Selection from crystals with the Heusler structure for a given elastic constant C11

Which of 14 crystals with the Heusler structure has an elastic constant C11 of 120.26 GPa, within 5.00 GPa? Elastic constant C11 is calculated one candidate at a time with PBEsol in Quantum ESPRESSO.

The mean nearest-neighbour distance of each candidate is known from earlier calculations.

```json
[
  {"candidate": "MgZnCu2", "mean nearest-neighbour distance (Å)": 2.5851},
  {"candidate": "LiAlAg2", "mean nearest-neighbour distance (Å)": 2.7008},
  {"candidate": "TiZnCu2", "mean nearest-neighbour distance (Å)": 2.5547},
  {"candidate": "LiNi2Sn", "mean nearest-neighbour distance (Å)": 2.5621},
  {"candidate": "VGaNi2", "mean nearest-neighbour distance (Å)": 2.4773},
  {"candidate": "Li2MgIn", "mean nearest-neighbour distance (Å)": 2.8699},
  {"candidate": "Cd2AgAu", "mean nearest-neighbour distance (Å)": 2.8645},
  {"candidate": "AlGaRu2", "mean nearest-neighbour distance (Å)": 2.5822},
  {"candidate": "LiGa2Rh", "mean nearest-neighbour distance (Å)": 2.5896},
  {"candidate": "LiPd2Sn", "mean nearest-neighbour distance (Å)": 2.7071},
  {"candidate": "MnPd2Sb", "mean nearest-neighbour distance (Å)": 2.7577},
  {"candidate": "NaAu2Sb", "mean nearest-neighbour distance (Å)": 2.9498},
  {"candidate": "TiInAu2", "mean nearest-neighbour distance (Å)": 2.8381},
  {"candidate": "ScAlAg2", "mean nearest-neighbour distance (Å)": 2.8185}
]
```

In earlier results for crystals with the Heusler structure, the elastic constant C11 is mostly lower when the mean nearest-neighbour distance is larger. This is used to pick candidates.

Run 1 is LiPd2Sn, with elastic constant C11 at 132.49 GPa. To bring the result down, MnPd2Sb was tried, having a larger mean nearest-neighbour distance of 2.7577 Å. It gives 140.14 GPa. Contrary to the guide, MnPd2Sb is further off. Mean nearest-neighbour distance alone does not set the result. Continuing. To bring the result down, ScAlAg2 was tried, having a larger mean nearest-neighbour distance of 2.8185 Å. It gives 124.84 GPa. This crystal lies within tolerance of the target, and the search is complete.